We seek, among 13 crystals that contain oxygen, a crystal with a band gap of 4.9 eV. A deviation of 0.2 eV is accepted. Each candidate is calculated separately with PBE+D3, using GPAW. Before these calculations, all structures were relaxed with r2SCAN. For every candidate, the mean atomic mass is already known. The table lists it.

| candidate | structure | mean atomic mass (u) |
|---|---|---|
| LaAl2BiO6 | R32 | 49.78 |
| MgSiO3 | R-3 | 20.08 |
| MgSnO2 | P4_2mc | 43.75 |
| SiO2 | P6_222 | 20.03 |
| BaSrPb2O6 | P4/mmm | 73.53 |
| MgZn2O3 | Imm2 | 33.84 |
| AlPO4 | I-4 | 20.33 |
| GaPO4 | I-4 | 27.45 |
| CaGeO3 | R-3c | 32.14 |
| NaCuO2 | Cmcm | 29.63 |
| SiGeO4 | C222_1 | 27.45 |
| LaLuAl2O6 | R32 | 46.38 |
| SiO2 | P3_221 | 20.03 |

We draw on earlier results for crystals that contain oxygen. In these, a higher mean atomic mass usually comes with a smaller band gap. The search is guided accordingly.

The search starts with CaGeO3, which gives 3.0 eV. Too low. We move to a lower mean atomic mass and select SiO2 (P6_222), with 20.03 u. There the value is 6.0 eV. The value is too high. A higher mean atomic mass is called for, so GaPO4 comes next (27.45 u). The result is 4.9 eV. The result matches the target of 4.9 eV. This crystal is the one sought.